The question is which of 10 crystals of space group P4mm has a formation energy of −1.710 eV/atom to within 0.100 eV/atom. The formation energy is obtained candidate by candidate from PBEsol calculations in Quantum ESPRESSO.

Each candidate has already had its mean nearest-neighbour distance calculated, and these earlier results are summarised below.

```json
[
  {"candidate": "YSc2InN4", "mean nearest-neighbour distance (Å)": 2.2228},
  {"candidate": "YSc4GaN6", "mean nearest-neighbour distance (Å)": 2.1516},
  {"candidate": "Ti3Ta2CuPt4", "mean nearest-neighbour distance (Å)": 2.7431},
  {"candidate": "CrMoO6", "mean nearest-neighbour distance (Å)": 1.7047},
  {"candidate": "BaZrTiSnO6", "mean nearest-neighbour distance (Å)": 2.0723},
  {"candidate": "Mg2Ag2CS", "mean nearest-neighbour distance (Å)": 2.2270},
  {"candidate": "YCd2PC", "mean nearest-neighbour distance (Å)": 2.3584},
  {"candidate": "BaTiO3", "mean nearest-neighbour distance (Å)": 2.0863},
  {"candidate": "PdPtGe2", "mean nearest-neighbour distance (Å)": 2.5232},
  {"candidate": "Fe2Co3Pt3", "mean nearest-neighbour distance (Å)": 2.5143}
]
```

Within crystals of space group P4mm, those with a larger mean nearest-neighbour distance have in earlier results mostly shown a higher formation energy, so the mean nearest-neighbour distance serves as a guide when choosing among the candidates. For the first candidate, YSc2InN4, the calculation gives −1.432 eV/atom. The value is too high. A smaller mean nearest-neighbour distance should help, so we take YSc4GaN6, whose mean nearest-neighbour distance is 2.1516 Å, and obtain −1.669 eV/atom. The search is thus finished after two runs, since this crystal is the one we set out to find.